# A target minimum direct gap among crystals of space group P4/mmm that contain fluorine

Here we have 13 crystals of space group P4/mmm that contain fluorine, and we want the one whose minimum direct gap is 2.728 eV, give or take 0.200 eV. The minimum direct gap of each candidate gets calculated with r2SCAN in VASP, one after the other. We can write down the volume per atom for each candidate, since earlier calculations already give it:

| candidate | volume per atom (Å³) |
|---|---|
| K2SnPbF6 | 21.08 |
| Na2ClF | 17.66 |
| Na4H3F | 13.15 |
| CsLiZnF4 | 16.13 |
| Ag2ClF | 18.04 |
| Tl2SnPbF6 | 20.96 |
| CaMgF4 | 11.65 |
| ScH2F | 15.14 |
| TaO2F | 15.17 |
| CsPbIF2 | 32.57 |
| RbAlF4 | 13.93 |
| CaF2 | 13.67 |
| HfSF2 | 20.34 |

Here is what guides the choice: among crystals of space group P4/mmm that contain fluorine, a larger volume per atom mostly goes with a smaller minimum direct gap, going by earlier results.

The first candidate is Tl2SnPbF6, and it gives 0.977 eV. The result lies below the target. The next candidate therefore has a smaller volume per atom, namely Na2ClF at 17.66 Å³, and gives 6.197 eV. From a straight line through the last two results, we'd want a volume per atom around 19.85 Å³. That points to HfSF2 (20.34 Å³), with a result of 2.002 eV. This undershoots. The search turns to Ag2ClF, whose volume per atom is smaller at 18.04 Å³. The result is 2.684 eV. So the search is over, since this crystal is the one being looked for.